A value of the biaxial strain in the (0001) plane is sought for which ZnCdSeS (P3m1) has a maximum zone-centre phonon frequency without LO shift of 431.20 cm⁻¹, within 1.00 cm⁻¹. The maximum zone-centre phonon frequency without LO shift is calculated with Stillinger-Weber using LAMMPS. Calculations are available only at the settings -1, 0, +1 and +2 %.

At 0 %, a value of 424.98 cm⁻¹ is obtained.

As the result is too low and a single run does not indicate the direction, a second calculation is performed at -1 %, yielding 431.44 cm⁻¹.

With this result inside the tolerance, the search is complete after two runs.

Interpolation between the calculated points places exactly 431.20 cm⁻¹ at roughly -0.96 %.